**Screening films that contain lithium for a target ionisation energy**

We go through 13 films that contain lithium one at a time, computing the ionisation energy with LAK in VASP 6.6.1, until one lands within 0.10 eV of 5.97 eV. The structures come from an earlier relaxation with PBEsol, a different method from the one used here. Earlier calculations give the band gap for each candidate, listed in the table below.

```
candidate,crystal structure,film,band gap (eV)
Li3ICl2(110),I4/mmm,13.7 Å,5.4
LiGaO2(100),Pna2_1,13.5 Å,2.6
LiI(110),rock salt,10.5 Å,4.1
Li2ZrF6(10-10),P-31m,17.2 Å,7.5
LiAlO2(001),P4_12_12,7.8 Å,4.3
LiInTe2(11-20),P3m1,9.0 Å,1.7
LiH(110),rock salt,9.9 Å,3.7
Li4NF(001),I4_1/a,9.8 Å,0.9
Li4PCl(11-20),R-3m,10.5 Å,1.6
LiAg2BrCl2(11-20),P3m1,7.7 Å,2.8
LiCoO2(11-20),R-3m,8.4 Å,0.5
LiCuO2(100),C2/m,12.5 Å,0.7
LiNbO3(001),C2/c,19.6 Å,3.0
```

Within films that contain lithium, earlier results show that a larger band gap mostly means a higher ionisation energy. The search relies on this rule for these crystals only.

We begin the search at LiAg2BrCl2(11-20), which yields 6.52 eV. That is too high, so we move to a crystal with a smaller band gap: LiInTe2(11-20), at 1.7 eV. It gives 5.78 eV. Since the value is too low, we try LiGaO2(100), which has a larger band gap (2.6 eV). Result: 6.01 eV. This crystal fits 5.97 eV, so the search closes after three runs.